# On the biaxial strain in the (001) plane required for a given volume per atom of LaFePtGe2 (I-4m2)

For LaFePtGe2 (I-4m2), the biaxial strain in the (001) plane is sought at which the volume per atom comes to 18.404 Å³, within 0.050 Å³. Each run is a calculation with MACE-MPA-0 in MACE. The set of settings at which calculations were possible is limited to -3, -1.5, 0, +1.5 and +3 %.

At −3 %, the initial run yields 18.250 Å³. The search has so far produced a value that is too low. As stretching a crystal usually gives it more volume, the next run is made at −1.5 %, which returns 18.492 Å³. No setting satisfies the requirement. The target, 18.404 Å³, falls between the results obtained with the neighbouring settings −3 % and −1.5 %, and neither is within the tolerance. Setting −1.5 % comes nearest, with 18.492 Å³. Interpolating linearly between the two gives approximately −2.0 %.